At which pressure does the volume per atom of GaCuO2 (Cmc2_1) reach 11.387 Å³, within 0.040 Å³? I answer this with PBEsol calculations in VASP. I could only run the calculations at 0, 2.5, 5, 7.5 and 10 GPa.

My first run is at 7.5 GPa and yields 10.818 Å³. So far the result is too low, and pressure lowers the volume per atom. I therefore tried 2.5 GPa next and got 11.191 Å³. Drawing a straight line through the last two results, I expect the target at about -0.1 GPa. At 0 GPa, the nearest setting, I get 11.408 Å³. With this, the search is done. The result is within the tolerance, and it took three runs.